Goal of this workflow: a Young's modulus of 377.73 GPa (within 0.40 GPa) for Hf4Nb2C3N3 (Pm), reached by adjusting the share of Hf replaced by Zr. Each run is a PET-OMat-S calculation in UPET. Only the following settings are available for runs: 0, 25, 50, 75 and 100 %.

Our first setting is 50 %, which gives 373.78 GPa. Too low so far. A second run at 100 % will show which direction to take, and it gives 368.74 GPa. Going by a straight line through the two latest results, the target should be at roughly 11 %. So we take 0 %, the nearest available, and obtain 377.49 GPa. That is close enough to 377.73 GPa, and the search ends after three runs.